Ba2ScNbO6 (Pmm2): setting the volume per atom by biaxial strain in the (010) plane

The question is which biaxial strain in the (010) plane brings the volume per atom of Ba2ScNbO6 (Pmm2) to 14.14 Å³, within 0.03 Å³. Calculations with PBEsol in GPAW answer it. Runs are possible only at -1.2, 0, +1.2 and +2.4 %.

At 0 %, the first result is 13.90 Å³. So far the result is too low. Since stretching a crystal usually gives it more volume, the next setting is +2.4 %. It gave 14.35 Å³. The linear estimate from the last two runs is about +1.3 %. The closest setting on offer is +1.2 %. The result is 14.12 Å³. The value falls inside the tolerance. The search took three runs in all.